**A worked example: the density of Al5AsP4 (I-4) as a function of the share of P replaced by Sb**

In this example, the question is at which share of P replaced by Sb the density of Al5AsP4 (I-4) reaches 2.62 g/cm³, within 0.07 g/cm³. To answer it, we run calculations with MACE-MPA-0 in MACE. For this question, the allowed settings are 0, 25, 50, 75 and 100 %. A run at any other setting is not possible.

The first calculation, at 100 %, gives 4.07 g/cm³. Because we started at an extreme setting and the result was too high, there is only one direction left to go. Next comes 50 %, which gives 3.52 g/cm³. The direction was right, yet the step was too small. Going on to 25 % gives 3.11 g/cm³. Right direction, not far enough. So the next setting is 0 %, and the result is 2.62 g/cm³. Here the search is complete: 0 % gives 2.62 g/cm³, which meets the target. In total, four runs were needed.